Among 14 crystals that contain tin, the one with a formation energy of -2.65 eV/atom, within 0.10 eV/atom, was sought by calculating one candidate after another with PBEsol in Quantum ESPRESSO 7.5. Previous calculations supply the volume per atom for all candidates, listed in the table that follows.

```
candidate    structure  volume per atom (Å³)
SrCaTiSnO6        Pmmm                  12.4
Mn3Sn         P6_3/mmc                  13.3
ZnCdSn4O10        Amm2                  13.7
VGeSn             Fdd2                  16.9
HfGeSn2O8           Pm                  13.1
Si2Ge3Sn            Cm                  23.5
Ba2TiSnO6        Fm-3m                  13.3
AuSn3       Cu3Au type                  23.6
CuAuSn2          P-31m                  20.5
Ba3HfSn2O9       P-3m1                  14.1
MgSnCS             R3m                  20.1
Ag2AuSn           Pmm2                  18.7
InAg5SnSb         Pmm2                  19.4
CdSn3Te4         P-43m                  41.7
```

Since earlier results for crystals that contain tin mostly pair a larger volume per atom with a higher formation energy, candidates were chosen with this in mind. The first calculation, for HfGeSn2O8, gives a formation energy of -2.12 eV/atom. The value is too high, which points to a crystal with a smaller volume per atom, and SrCaTiSnO6, whose volume per atom is 12.4 Å³, yields -2.72 eV/atom. This is the crystal the search was looking for, so no further candidates were examined.